In this part I wanted to find out at which share of Ti replaced by Zr the film height of Ti2PTe2 (single layer) reaches 6.45 Å, within 0.02 Å. To answer this I ran calculations with PET-OMAD-S in UPET. I could only run the calculations at 0, 25, 50, 75 and 100 %.

For a starting point I chose 0 %. This gave 6.29 Å.

The starting setting was already at the limit of the range, and the value was too low, so only one direction was left to search. The run with 25 % gave 6.44 Å.

Because this result is within the tolerance of the target, I did not need any further runs.